Target: a volume per atom of 29.270 Å³ for GaIn3SbAs3 (Pm), within 0.040 Å³. Variable: biaxial strain in the (001) plane. Method: PBE in GPAW. The settings at which a run can be performed are -2.25, -1.5, -0.75 and 0 %, and no intermediate values are available.

A first calculation at 0 % gives 29.577 Å³. -1.5 % is chosen next because the value so far is too high and stretching a crystal usually gives it more volume. It gives 29.004 Å³. A straight line through the two latest results gives about -0.80 %. The nearest setting that can be used is -0.75 %. It gives 29.288 Å³. This is within the tolerance of the target, and the search stops after three runs.

All runs are collected in the following table in chronological order.

```
strain (%),volume per atom (Å³)
0,29.577
-1.5,29.004
-0.75,29.288
```